### Search over strain along [100] under uniaxial stress for a target volume per atom of Ti3Al3RhRu5 (P4mm)

This search looked for the strain along [100] under uniaxial stress that brought the volume per atom of Ti3Al3RhRu5 (P4mm) to 14.333 Å³, within 0.020 Å³, using PBE calculations in VASP 6.6.1. No runs were possible at settings other than 0, +1.5, +3 and +4.5 %.

At 0 %, the first result was 14.128 Å³.

At this point the result was too low. It is known that stretching a crystal usually gives it more volume, so the search moved to +1.5 %. This gave 14.230 Å³.

From the last two runs, a linear estimate placed the target near +3.0 %. The closest setting that could be used was +3 %, where the value was 14.331 Å³.

The result matched the target of 14.333 Å³ within the tolerance, and no further runs were made.